The aim is to find which of 15 films that contain tantalum has a surface energy of 0.60 J/m², to within 0.09 J/m². The surface energy is calculated for one candidate at a time with SevenNet-0 in SevenNet.

Earlier calculations give the following values of mean nearest-neighbour distance for the candidates.

| candidate | crystal structure | film | mean nearest-neighbour distance (Å) |
|---|---|---|---|
| TaNb3V2C6(100) | C2/m | 13.8 Å | 2.118 |
| TaMoN(100) | P4/nmm | 4.6 Å | 2.096 |
| TaV(100) | P2_1/m | 11.0 Å | 2.601 |
| TaNi3(100) | Pmmn | 8.5 Å | 2.520 |
| TaSb2(001) | C2/m | 21.4 Å | 2.861 |
| TaW(100) | Cmmm | 9.7 Å | 2.719 |
| ScTaO4(010) | C2/c | 10.8 Å | 1.943 |
| TaNO(001) | P2_1/c | 7.7 Å | 1.948 |
| Ta2NbAl9(100) | C2/m | 4.2 Å | 2.709 |
| Ta2NbSi6(001) | C222 | 13.1 Å | 2.558 |
| BaTaSbO6(11-20) | P312 | 5.4 Å | 1.994 |
| Ta6Nb(10-11) | R-3 | 8.2 Å | 2.753 |
| LaTaO4(010) | Cmc2_1 | 7.5 Å | 2.032 |
| TaCo3(111) | Cu3Au type | 4.1 Å | 2.492 |
| TaBiO4(110) | I4_1/amd | 7.9 Å | 1.946 |

Among films that contain tantalum, a larger mean nearest-neighbour distance has mostly gone with a higher surface energy in earlier results. This trend is used to choose which candidate to try. The search starts with TaMoN(100), which gives 2.44 J/m². Since the result is above the target, TaBiO4(110) is chosen next for its smaller mean nearest-neighbour distance of 1.946 Å. Its result is 0.61 J/m². This is the crystal that was sought, and the search ends here.